Crystals of space group Cmc2_1: selection by band gap

The aim is to find, among 16 crystals of space group Cmc2_1, one with a band gap of 1.861 eV to within 0.100 eV. Candidates are calculated one after another using PBE in VASP 6.6.1. Known values of the mean atomic mass for all candidates appear in the table below.

| candidate | mean atomic mass (u) |
|---|---|
| Si5Ge | 36 |
| Rb2S3 | 53 |
| CaFeSO | 36 |
| Cd3TeSe2 | 104 |
| MgGeO2 | 32 |
| In3Sb2As | 110 |
| CuAu2Sn3 | 136 |
| Rb2PbO3 | 71 |
| Cu2SiO3 | 34 |
| Si2As2O | 44 |
| Si2N2O | 20 |
| LaTaN2F2 | 64 |
| Si2P2O | 27 |
| GaIn2P3 | 65 |
| SiSb2O5 | 44 |
| Zn2CdSe3 | 80 |

Among crystals of space group Cmc2_1, a higher mean atomic mass has mostly gone with a smaller band gap in earlier results. The choice of candidate follows this.

1. The search starts with CaFeSO, whose band gap is found to be 0.000 eV.
2. Too low a result leads to Si2N2O, a candidate with a lower mean atomic mass (20 u). The calculation gives 4.920 eV.
3. According to a linear estimate from the last two results, the target corresponds to a mean atomic mass of about 30 u. The nearest remaining candidate is MgGeO2, at 32 u, which yields 1.815 eV.

The result matches the target of 1.861 eV within the tolerance, so this is the crystal that was looked for.